Search for the pressure that gives BaCaHf2O6 (Pmm2) a target lattice parameter c

At which pressure does BaCaHf2O6 (Pmm2) have a lattice parameter c of 5.8204 Å? A deviation of up to 0.0040 Å is accepted. The search uses PET-OMat-S+D3(BJ) calculations run in UPET. No runs can be made at settings other than 0, 2, 4 and 6 GPa.

A first run at 0 GPa gives 5.8954 Å. The last result was too high. It follows from physics that pressure usually shortens the lattice parameters. The search accordingly proceeds to 2 GPa. The run gives 5.8684 Å. The last two results define a straight line. It meets the target near 5.6 GPa. The next run is at 6 GPa, the nearest available setting, and gives 5.8197 Å. This value is within the tolerance around the target of 5.8204 Å. The search is complete after three runs.